Using the unnamed code with B3LYP, 8 crystals of space group R3m are screened one at a time for a minimum direct gap of 2.00 eV, within 0.06 eV. Before these calculations, all structures were relaxed using PBE.

Already available for all candidates is the mean atomic mass, shown below.

| candidate | mean atomic mass (u) |
|---|---|
| Si6PbC7 | 32.84 |
| Al5AsP4 | 33.37 |
| ZrSi6C7 | 24.56 |
| Si6GeC7 | 23.23 |
| In5AsP4 | 77.29 |
| Ga5AsP4 | 54.74 |
| Be3HgTe2S2 | 68.37 |
| ZnBe3Te2S2 | 51.47 |

Earlier results for crystals of space group R3m show that those with a higher mean atomic mass mostly have a smaller minimum direct gap. This guides the choice of candidates.

ZrSi6C7 was calculated first and gives 2.07 eV. With the result too high, the search moves to Si6PbC7, whose mean atomic mass is 32.84 u, a higher value. It yields 2.04 eV. The crystal meets the requirement, so no further candidates are checked. Total: two runs.